Which of these 13 elemental crystals has a shear modulus of 82.46 GPa, within 2.00 GPa? Each candidate is calculated in turn, with SevenNet-0 in SevenNet. Below is the volume per atom for each candidate, taken from earlier calculations.

```
candidate  structure  volume per atom (Å³)
Sb               bcc                  27.1
K                bcc                  75.7
Al          P6_3/mmc                  16.5
Zr               fcc                  23.5
W                bcc                  16.2
Cu               fcc                  11.8
Sb             Pm-3m                  30.0
Ni               fcc                  10.8
Mo               bcc                  15.9
Co               fcc                  10.9
Rh               fcc                  14.3
Bi             Pm-3m                  35.3
Fe               bcc                  11.5
```

For elemental crystals, a larger volume per atom mostly goes with a lower shear modulus. We use this to pick the next candidate.

For Mo, the first candidate, the calculation gives 15.97 GPa.

The value falls short. The choice moves to a smaller volume per atom: Ni, at 10.8 Å³. It gives 83.36 GPa.

The result is within the tolerance. The search ends with this crystal.